## Biaxial strain in the (0001) plane required for a given density in Ti5C2N3 (R-3m)

The aim is the biaxial strain in the (0001) plane giving Ti5C2N3 (R-3m) a density of 5.48 g/cm³, within 0.02 g/cm³, found by PBEsol calculations in VASP. The computed data cover only the settings -2, -1, 0, +1 and +2 %.

The search starts at 0 %, with 5.31 g/cm³.

With the current value too low, the search moves to -2 %, because stretching a crystal usually lowers its density. This setting gives 5.47 g/cm³. As this lies within the tolerance, no further runs are needed. The search took two runs.